For NiRuGe2 (P2_1/m) I look for the biaxial strain in the (001) plane that brings the mean nearest-neighbour distance to 2.4091 Å, give or take 0.0020 Å, using PBEsol in Quantum ESPRESSO. Runs are possible at -2.4, -1.2, 0, +1.2 and +2.4 % only, so I have to work with those points.

First run at -1.2 %: 2.3862 Å. The last result is too low, and stretching a crystal usually moves its atoms apart. I therefore chose +1.2 % as the next setting. Result: 2.4015 Å. Taking the last two points as a straight line puts the target at roughly +2.4 %, so I go to +2.4 %, the nearest setting. It gives 2.4099 Å. That is inside the tolerance, and I need no further runs.